We determine the biaxial strain in the (0001) plane at which the volume per atom of TiSnSeS3 (P3m1) reaches 20.490 Å³ to within 0.030 Å³, using LDA calculations performed with CP2K. The available runs are restricted to settings of 0, +0.8, +1.6 and +2.4 %.

At 0 %, the first result is 20.309 Å³. The current value is too low. As stretching a crystal usually gives it more volume, the appropriate next setting is +0.8 %, for which the calculation returned 20.498 Å³. This value lies within the tolerance, and the search therefore ends after two runs. From the interpolated results, exactly 20.490 Å³ corresponds to a setting of about +0.766 %.